### Crystals that contain iodine: looking for a chosen electronic permittivity

This search covers 8 crystals that contain iodine. The goal is an electronic permittivity of 3.924 within 0.100, and we calculate candidates one at a time using PBE+D3(BJ) in VASP. Earlier calculations give the minimum direct gap of each candidate, listed below.

| candidate | structure | minimum direct gap (eV) |
|---|---|---|
| BaI2 | Pnma | 3.3 |
| CaI2 | P6_3mc | 4.1 |
| Ag2ICl | P4mm | 1.3 |
| BeI2 | Ibam | 4.0 |
| ZrHfI4Cl4 | P2 | 1.9 |
| Be2PI | P3m1 | 2.8 |
| SbI3 | P-31m | 1.7 |
| Pb2I3Br | P3m1 | 2.2 |

In earlier results for crystals that contain iodine, the ones whose minimum direct gap is larger mostly have an electronic permittivity that is lower, so the minimum direct gap is a useful guide here.

1. To start, we calculate ZrHfI4Cl4 and get 4.281.
2. The result is too high, so the next minimum direct gap should be larger. Pb2I3Br has 2.2 eV. It gives 5.828.
3. The result for Pb2I3Br moved away from the target, against the rule of thumb, so the minimum direct gap is clearly not all that counts. We carry on with the search. Being too high, this points towards a larger minimum direct gap. The candidate BeI2, with a minimum direct gap of 4.0 eV, gives 3.945.

This is the crystal we were looking for, so the search stops here.